Searching crystals that contain aluminium for a given formation energy

Among 12 crystals that contain aluminium, one with a formation energy of -2.850 eV/atom is sought, within 0.100 eV/atom. The formation energy comes from PBE runs in Quantum ESPRESSO, one candidate after the other.

Known values of the volume per atom, from earlier calculations:

```
candidate    structure  volume per atom (Å³)
Al4CuRh           I422                 15.30
Y2Al2SiGe         Amm2                 20.08
ScAl3N4          P-43m                 11.60
YSc2AlN4          P2/m                 11.72
AlNO4           P3_221                 10.26
LaLuAl2O6       P4/mmm                 10.47
CaHfAl2O6       P4/mmm                  9.99
GaAlN2           P-4m2                 11.21
AlGa2InSb4          Pm                 31.54
LiAl2Pd        Heusler                 14.22
AlGa3In3Sb7        R3m                 32.76
La3Al2RuO9      P4/mmm                 11.63
```

Among crystals that contain aluminium, a larger volume per atom has mostly gone with a higher formation energy in earlier results. The choice follows this trend.

Starting with AlNO4 gives -0.940 eV/atom. Since the value is too high, CaHfAl2O6 is tried next for its smaller volume per atom of 9.99 Å³. It gives -2.886 eV/atom. This is the crystal that was looked for, so the search ends.